The search looks for the biaxial strain in the (0001) plane that brings the strain normal to the plane of HfW3C2 (P6_3/mmc) to −2.0 % within 0.2 %, using PBEsol calculations in VASP. The available settings are -2, -1, +1 and +2 %. Runs at other settings are not possible.

Run 1 at +1 %: −0.9 %.

The current value is too high. Since a crystal that is stretched in a plane usually gets thinner across it, the next run uses +2 %, which gives −1.9 %.

This meets the target −2.0 % within the tolerance. The search ends here, after two runs.